This section looks for the biaxial strain in the (001) plane that gives Ta3Co5Rh2Ru2 (Pmm2) a density of states near the Fermi level of 1.10 states/eV per atom, allowing a tolerance of 0.01 states/eV per atom. The calculations were carried out with PBE in VASP. Only a fixed set of settings was available for the calculations, namely -3, -1.5, 0, +1.5 and +3 %, so the answer has to be one of these.

A first run was made at 0 %, and the result is 1.01 states/eV per atom. As the value is too low and the right direction is not yet known, the next run was at +1.5 %. It gives 1.05 states/eV per atom. A linear estimate from the last two runs puts the target at roughly +3.4 %, so the next run was at +3 %, the closest setting available. It gives 1.09 states/eV per atom. Since this is within the tolerance, the search stopped at this point, having taken three runs.